# Log: minimum direct gap of MoSeS (single layer) as a function of biaxial strain in its plane

Question for this entry: at which biaxial strain in its plane does the minimum direct gap of MoSeS (single layer) come to 1.49 eV (within 0.02 eV)? I answer it with PBEsol runs in GPAW. I can only run the calculations at -2, -1, 0, +1 and +2 %.

I started at −2 % and got 1.93 eV.

My starting point was already at the end of the range, and the result there was too high. That leaves only one direction to go, so the next run was −1 %, which gave 1.80 eV.

By a straight line through the last two results, the target lies at about +1.4 %. I ran the nearest setting, +1 %, and got 1.58 eV.

A straight line through the last two runs reaches the target at about +1.8 %. The nearest setting available is +2 %, which gives 1.48 eV.

That matches 1.49 eV within tolerance. Done.